### Finding the biaxial strain in the (001) plane that gives MgZn4CdO6 (P2/m) the wanted minimum direct gap

Here we search for the biaxial strain in the (001) plane that gives MgZn4CdO6 (P2/m) a minimum direct gap of 1.674 eV, within 0.007 eV. Each run is a calculation with r2SCAN in GPAW. The available settings are -1.6, -0.8, 0, +0.8 and +1.6 %, and runs can only be done at these values.

The calculation at +0.8 % comes first and gives 1.641 eV. Since the value is too low and we do not yet know which way to go, we add a run at −0.8 %, which gives 1.706 eV. A linear estimate based on the last two runs points to about −0.01 %. At 0 %, the nearest available setting, the result is 1.671 eV. We have hit the target of 1.674 eV closely enough, so no more runs are needed. In total the search took three runs.